At which biaxial strain in the (010) plane does the density of Co5Ru3 (Pmm2) equal 11.49 g/cm³, within 0.05 g/cm³? LDA calculations in VASP 6.6.1 are used to answer this. Runs are available at -3, -1.5, 0, +1.5 and +3 % and at no intermediate or further settings.

At 0 %, the first calculation gives 11.24 g/cm³. Because stretching a crystal usually lowers its density, a value that is too low indicates which side to search. The next setting was -3 %, and the result was 11.70 g/cm³. A linear estimate based on the last two runs gives -1.6 %. This is rounded to the nearest available setting, -1.5 %, which gives 11.48 g/cm³. This meets the target within the tolerance. The search stops here, with three runs made in total.